I looked for one of 9 crystals that contain carbon with a shear modulus of 126.8 GPa within 4.0 GPa, calculating the candidates one by one with MACE-MPA-0 in MACE. The table below gives the volume per atom for each candidate, taken from earlier calculations.

```
candidate          volume per atom (Å³)
Ge3Sn5C4 (P3m1)                  19.398
Ta3NbC5 (Cm)                     12.294
GeSn4C3 (P-43m)                  19.188
Si2SnCO8 (C2)                    12.641
VGaC2 (P6_3mc)                   12.076
Ta5Nb3C8 (R-3m)                  11.286
HfTa8AlC6 (P-6m2)                13.081
Zr6C5 (C2/m)                     14.374
HfTi5C2N2 (C2)                   12.076
```

For crystals that contain carbon, previous results suggest that where the volume per atom is larger, the shear modulus is mostly lower. I let that guide the search. Si2SnCO8 was calculated first and gave a shear modulus of 30.3 GPa. Too low, so I moved to a crystal with a smaller volume per atom, namely Ta5Nb3C8 (11.286 Å³), which gave 202.5 GPa. Being above the target, this pointed towards a larger volume per atom, so I took Ta3NbC5 next, with a volume per atom of 12.294 Å³, and got 141.9 GPa. No luck, I'm sorry to say. The search is done, and whilst the results and the guiding rule suggest a volume per atom somewhere from 12.294 Å³ to 12.641 Å³, there isn't an untried candidate within those bounds. Of everything tested, Ta3NbC5 came nearest, at 141.9 GPa.